In this example, runs with PBEsol in VASP 6.6.1 are made at different settings of pressure until the volume per atom of HfPbO3 (cubic perovskite) lies within 0.090 Å³ of 13.031 Å³. Calculations are available only at the following settings: 0, 4, 8 and 16 GPa.

Starting at 4 GPa, the calculation gives 13.568 Å³. The current value is too high, and pressure lowers the volume per atom. Accordingly, 8 GPa is chosen next. It gives 13.309 Å³. A straight line through the last two points puts the target near 12.3 GPa. We run at 16 GPa, the nearest available setting, and obtain 12.857 Å³. No setting meets the target. The target of 13.031 Å³ lies between the results for 8 GPa and 16 GPa, which are neighbouring settings, but neither result is within the tolerance. The closest is 16 GPa, with 12.857 Å³. A straight line between the two results reaches 13.031 Å³ at about 12.9 GPa.